## Search for a given electron affinity among films with (11-20) faces

The question was which of 10 films with (11-20) faces had an electron affinity of 3.650 eV, within 0.070 eV. The electron affinity was calculated for one candidate at a time with WC in SIESTA 5.4.2. Structural relaxation had been done beforehand with PBEsol.

The band gap of each candidate, known from earlier calculations, was as follows.

```
candidate           crystal structure             film  band gap (eV)
ZrHgS3(11-20)                    R-3c            9.9 Å           1.06
ZnBe3Se2S2(11-20)                 R3m            5.4 Å           1.71
Al4C3(11-20)                     R-3m            5.0 Å           0.20
LiNbO3(11-20)                     R3c           10.3 Å           3.04
Ga3AlAs4(11-20)                  P3m1            4.0 Å           1.88
Si2Ge3Sn(11-20)                  P3m1  4.1 Å, H-capped           2.08
Ga3InC3(11-20)                  P-6m2            3.4 Å           0.52
GaInN2(11-20)                    P3m1           10.1 Å           0.83
ScAlN2(11-20)                    P3m1           10.0 Å           2.39
MgCd4Te2Se3(11-20)                R3m            6.6 Å           1.80
```

Earlier results for films with (11-20) faces showed that those with a larger band gap mostly had a smaller electron affinity, and this guided the choice of candidates. First, Ga3InC3(11-20) was taken, giving an electron affinity of 4.004 eV. The value lay above the target, so GaInN2(11-20), with a larger band gap (0.83 eV), followed. It gave 4.524 eV. Against expectation, GaInN2(11-20) moved the result away from the target, showing that the band gap did not settle the matter. Since the value exceeded the target, the next candidate was ZnBe3Se2S2(11-20), with a larger band gap of 1.71 eV. Its result was 4.406 eV. Too high. The search moved to a larger band gap and chose ScAlN2(11-20), at 2.39 eV, which gave 1.704 eV. From the last two results, a straight line gave a band gap of about 1.90 eV for the target. Ga3AlAs4(11-20), at 1.88 eV, was the nearest remaining crystal and gave 3.655 eV. With this result the crystal sought was found, and no further candidates were calculated.